## Finding the pressure that gives ZnTe (wurtzite) its wanted maximum zone-centre phonon frequency without LO shift

For ZnTe (wurtzite), we search for the pressure that yields a maximum zone-centre phonon frequency without LO shift of 215 cm⁻¹ within 2 cm⁻¹, running PBEsol calculations in VASP 6.6.1. Only the settings 0, 1.5, 3 and 6 GPa enter the calculations, so the answer must come from among them.

Starting at 3 GPa, we find 199 cm⁻¹. The value lies below the target. One run alone does not reveal the direction, so we try 1.5 GPa next and obtain 192 cm⁻¹. From the last two runs, a linear estimate gives about 6.4 GPa. The nearest setting we can use is 6 GPa, which yields 214 cm⁻¹. This is within the tolerance of the target value, so the search ends.